This section follows a search for the strain along [001] under uniaxial stress at which the Fermi velocity of TiN (rock salt) equals 7.23 ×10⁵ m/s within 0.02 ×10⁵ m/s, using PBE in Elk 10.4.9. These calculations start from structures relaxed with PBEsol, not with the method used for the properties themselves. Runs exist for -3, -1.5, 0, +1.5 and +3 % and for no other settings, so the question has to be answered on this grid.

A first calculation at -3 % yields 7.36 ×10⁵ m/s.

Since the first run, made at the end of the range, gave a value that was too high, every setting that could lower it lies on the same side. We take 0 % next and find 7.22 ×10⁵ m/s.

The result therefore meets the target of 7.23 ×10⁵ m/s within the tolerance, and we end the search.

Between the runs, an interpolation places the exact value of 7.23 ×10⁵ m/s at about -0.21 %.